A search over the biaxial strain in the (0001) plane for a target in-plane stress in EuAg5 (P6/mmm)

The aim is an in-plane stress of -0.9 GPa for EuAg5 (P6/mmm), within 0.1 GPa, by changing the biaxial strain in the (0001) plane. Each setting was calculated with PET-OMat-S, using UPET. One thing to be aware of is that the setting cannot be varied freely. Runs are possible at -1, -0.5, +0.5 and +1 % and at no other values.

A first run at +0.5 % gives 0.4 GPa. The current result is too high, and more stretching needs more tensile stress. Putting those two together, the next setting to try was -1 %. It gave -1.0 GPa. This result is within the tolerance, which ends the search.